**Search over share of Se replaced by S for the target mean nearest-neighbour distance of SiSe2 (Ibam)**

This memo records a search for the share of Se replaced by S at which SiSe2 (Ibam) has a mean nearest-neighbour distance of 2.198 Å, within 0.008 Å, using PBE+D3(BJ) in VASP. The accessible settings are limited to 0, 25, 50, 75 and 100 %.

Starting at 0 %, the calculation gives 2.297 Å. First run at an extreme setting: value too high. Remaining settings are all on one side. Next run: 25 %, result 2.221 Å. Continuing in the same direction, the run at 50 % gives 2.194 Å. The target of 2.198 Å is met within tolerance, and the search stops here.